Which of 9 films with (110) faces that contain tin reaches a work function of 4.050 eV, within 0.030 eV? To answer this, I computed the work function of one candidate at a time with PBE in GPAW 26.7.0. The mean nearest-neighbour distance of every candidate is known from earlier calculations and is given in the following table.

\begin{tabular}{lrrr}
\hline
candidate & crystal structure & film & mean nearest-neighbour distance (Å) \\
\hline
W2Si2GeSn(110) & – & 9 Å, Sn at the surface & 2.61 \\
ScAuSn(110) & half-Heusler & 6.9 Å & 2.80 \\
Lu3AuHg2Sn3(110) & – & 7 Å, Hg at the surface & 2.90 \\
CuSn4(110) & Ccce & 11.3 Å & 2.70 \\
LuAuSn(110) & – & 7 Å, Au at the surface & 2.87 \\
CuSnAs2(110) & I-42d & 6.2 Å & 2.52 \\
Sn(110) & I4\_1/amd & 6.3 Å & 3.01 \\
TiSnTe4(110) & Imma & 8.5 Å & 2.75 \\
Li2Lu3AuSn3(110) & – & 7 Å, Li at the surface & 2.79 \\
\hline
\end{tabular}

Within films with (110) faces that contain tin, earlier calculations show that the work function mostly moves against the mean nearest-neighbour distance, such that a larger mean nearest-neighbour distance means a smaller work function. The search followed this trend.

The search opened with TiSnTe4(110), which yielded 5.235 eV.

The result lies above the target, which calls for a larger mean nearest-neighbour distance. I took Sn(110), at 3.01 Å, and its calculation gave 4.051 eV.

The crystal thus meets the criterion, and the search was complete after two runs.